The search looks among 11 crystals with the zinc-blende structure for one with a band gap of 1.939 eV ± 0.080 eV. Candidates are calculated one by one with MS2 in VASP. Values of volume per atom from earlier calculations are available for all candidates and are shown in the following table.

| candidate | volume per atom (Å³) |
|---|---|
| GePb | 31.6 |
| GaN | 11.1 |
| HfC | 15.6 |
| GaSb | 28.5 |
| InAs | 28.4 |
| ZrC | 16.3 |
| GaP | 20.2 |
| TiC | 13.1 |
| GeSn | 28.6 |
| TiGe | 24.6 |
| CdS | 25.4 |

Within crystals with the zinc-blende structure, earlier results link a larger volume per atom to a smaller band gap in most cases. Candidates are chosen with this in mind.

First, GaSb is calculated. Its band gap is 0.372 eV.

That is too low, so a crystal with a smaller volume per atom comes next: TiC, with a volume per atom of 13.1 Å³. It gives 0.576 eV.

Since the value is below the target, the next candidate has a smaller volume per atom: GaN at 11.1 Å³, giving 1.892 eV.

This value matches the target of 1.939 eV within the tolerance, so the search ends with this crystal.